Screening crystals of three elements for a target effective hole mass

The task is to find, among 10 crystals of three elements, one whose effective hole mass is 0.84 mₑ, within 0.08 mₑ. I calculate candidates one by one with AM05 in SIESTA 5.4.2. I relaxed the crystal structures beforehand with PBEsol, a different method from the one behind these values. From earlier calculations, the candidates have the following values of band gap.

```json
[
  {"candidate": "TiSiC2 (P3m1)", "band gap (eV)": 0.7},
  {"candidate": "In2Se2S (P1)", "band gap (eV)": 1.2},
  {"candidate": "SiGeO4 (P-42_1m)", "band gap (eV)": 2.6},
  {"candidate": "AlBiS3 (P2_1/m)", "band gap (eV)": 1.4},
  {"candidate": "In2SeS2 (Cc)", "band gap (eV)": 1.5},
  {"candidate": "In4Se5S (P1)", "band gap (eV)": 1.1},
  {"candidate": "LiTaO3 (R-3c)", "band gap (eV)": 3.2},
  {"candidate": "Ag3AsO3 (R3c)", "band gap (eV)": 1.9},
  {"candidate": "AlGaO3 (C2/m)", "band gap (eV)": 3.2},
  {"candidate": "TaVO5 (P2_1/m)", "band gap (eV)": 1.5}
]
```

For crystals of three elements, earlier results show the band gap and the effective hole mass mostly rising together. I use this to pick the next candidate.

I start with SiGeO4, which gives 1.30 mₑ. That is too high, so I take a crystal with a smaller band gap next: Ag3AsO3, whose band gap is 1.9 eV. It gives 1.15 mₑ. Too high, so I move to a smaller band gap. In2SeS2 has 1.5 eV and comes out at 0.82 mₑ. This lies within the tolerance, so the search ends with this crystal after three runs.